Out of 10 crystals of space group P4/mmm, the goal is one with a maximum atomic spin moment of 0.42 μB, within 0.10 μB. Candidates are calculated one after another with PW91 in FLEUR MaX-R8.1. Before these calculations, the structures had been relaxed with a different method, PBEsol.

Previous calculations have already provided the density of states near the Fermi level of all candidates, as shown here:

```
candidate  DOS within 0.2 eV of the Fermi level (states/eV per atom)
MnFeNi5Pd                                                       0.73
MnCoNi6                                                         1.15
Sr2ZrRuO6                                                       0.36
FeNi5PdRe                                                       1.32
Sr2ZrOsO6                                                       0.33
HfVN2                                                           0.69
FeNi                                                            0.62
Fe3Co                                                           0.65
FeCoNi5Pd                                                       1.31
AlCo2Ir                                                         1.18
```

Among crystals of space group P4/mmm, a higher density of states near the Fermi level has mostly gone together with a larger maximum atomic spin moment in earlier results, and we can use that to pick candidates.

I started with HfVN2, which gives 1.19 μB. The result is above the target, so I moved to a crystal with a lower density of states near the Fermi level, namely Sr2ZrRuO6 (0.36 states/eV per atom). That gives 0.96 μB. That is too high, so the next candidate should have a lower density of states near the Fermi level: Sr2ZrOsO6, with 0.33 states/eV per atom. It gives 0.06 μB. So the search ends without a hit. Going by the results so far and the rule that guided the search, the crystal we want should have a density of states near the Fermi level between 0.33 states/eV per atom and 0.36 states/eV per atom, but none of the candidates left untried falls in that window. The closest we got was Sr2ZrOsO6's, at 0.06 μB, after three runs.